Which of 9 films that contain iron has a density of states near the Fermi level of 0.71 states/eV per atom, to within 0.03 states/eV per atom? The density of states near the Fermi level is calculated for one candidate at a time, with PBEsol in VASP 6.6.1. For each candidate the mean nearest-neighbour distance is known from earlier work, and the values are shown below.

| candidate | crystal structure | film | mean nearest-neighbour distance (Å) |
|---|---|---|---|
| MnFeNi2(110) | Pmmm | 8.0 Å | 2.4143 |
| CrFe2(001) | Fmmm | 17.8 Å | 2.3925 |
| FeW3(110) | Fm-3m | 4.4 Å | 2.4785 |
| FeCoNi3(100) | – | 7 Å, Co at the surface | 2.3875 |
| FeCo(110) | CsCl type | 8.0 Å | 2.3768 |
| ScTaFeRu(110) | P4mm | 6.6 Å | 2.5784 |
| Fe2Au(111) | – | 7 Å, Fe at the surface | 2.6873 |
| FeCoB2(100) | Pmn2_1 | 6.0 Å | 1.9169 |
| FeCu(110) | P4/mmm | 5.2 Å | 2.4366 |

Earlier results for films that contain iron show that those with a larger mean nearest-neighbour distance mostly have a higher density of states near the Fermi level, and we use this to guide the choice.

Our first candidate, ScTaFeRu(110), gives 0.99 states/eV per atom. This is too high, so the next candidate should have a smaller mean nearest-neighbour distance: FeCo(110), with 2.3768 Å. It gives 0.71 states/eV per atom. That matches the target of 0.71 states/eV per atom within the tolerance, and the search is complete after two runs.